### Cd2TeSe (P3m1): finding the thickness of a film with (11-20) faces that gives a chosen minimum direct gap

This section determines the thickness of a film with (11-20) faces at which Cd2TeSe (P3m1) attains a minimum direct gap of 1.656 eV, with a tolerance of 0.050 eV. All runs use PBEsol in GPAW 26.7.0 with local orbitals. The crystal structures had been relaxed beforehand with a different method, LDA. The settings open to calculation are 4.4, 6.6, 8.8 and 11 Å.

A first calculation at 4.4 Å gives 2.446 eV. The opening run sat at one end of the range of settings. Its value is too high. This leaves only the settings on one side. The search continues with 8.8 Å, which yields 1.633 eV. The tolerance is satisfied. The search therefore ends.